**Search among films that contain niobium for a given surface energy**

Using MACE-MPA-0+D3(BJ) in MACE, candidates from 11 films that contain niobium are calculated one after another to find a surface energy of 2.7 J/m², within 0.1 J/m². Listed below is the mean nearest-neighbour distance of every candidate, as obtained in earlier calculations.

| candidate | crystal structure | film | mean nearest-neighbour distance (Å) |
|---|---|---|---|
| TaNbO5(010) | P2_1/m | 3.8 Å | 1.872 |
| NbAlFe2(110) | Heusler | 10.5 Å | 2.505 |
| Li2NbBiO6(11-20) | R-3 | 7.8 Å | 1.958 |
| NbAlO4(010) | Pnc2 | 4.6 Å | 1.775 |
| NbGaO4(100) | C2/m | 6.0 Å | 1.912 |
| Nb2O5(100) | C2/m | 6.5 Å | 1.888 |
| MgTaNbO6(100) | P4_2nm | 7.2 Å | 1.932 |
| NbP(110) | I4_1md | 4.7 Å | 2.464 |
| NbFeSb(110) | half-Heusler | 16.8 Å | 2.502 |
| LaNbO4(010) | C2/c | 5.7 Å | 1.956 |
| YNbO4(001) | P2/c | 10.5 Å | 1.967 |

The choice draws on earlier results for films that contain niobium: those with a larger mean nearest-neighbour distance mostly show a higher surface energy.

Starting with Nb2O5(100), the calculation gives 0.9 J/m². Since the result is below the target, the next candidate has a larger mean nearest-neighbour distance. The choice is NbAlFe2(110) (2.505 Å), which gives 2.7 J/m². With this result, the crystal sought has been found.